At what pressure does the mean nearest-neighbour distance of TlBiS2 (R-3m) reach 2.878 Å, to within 0.003 Å? Calculations with r2SCAN in VASP answer the question. Any answer has to come from a short list, since runs are available at 0, 1, 2 and 4 GPa and nowhere in between.

A first calculation at 0 GPa comes out at 2.937 Å.

At this point the value is too high. It is well established that pressure usually brings the atoms closer together, so 1 GPa is the sensible next step. It gives 2.920 Å.

A linear estimate from the last two runs points to roughly 3.5 GPa, so the next run is at 4 GPa, the nearest available, giving 2.878 Å.

The result is within the tolerance, so the search finishes after three runs.